Choosing the strain along [1-100] under uniaxial stress at which GaAlP2 (R3m) attains a required transverse strain

We want the strain along [1-100] under uniaxial stress at which GaAlP2 (R3m) has a transverse strain of -0.679 %, within 0.080 %. To find it, runs are made with GFN1-xTB in tblite 0.8.0. The choice of settings is limited to -3, -1.5, +1.5 and +3 %, and no further values can be calculated.

We begin at -3 %, which gives 0.796 %. As things stand the result is too high. We know that a crystal that is stretched in one direction usually shrinks across it, and this points towards +1.5 %. That setting gives -0.376 %. Drawing a straight line through the last two results, we expect the target at about +2.7 %. The nearest setting we can use is +3 %. It gives -0.720 %. This is within the tolerance of the target, and the search is complete.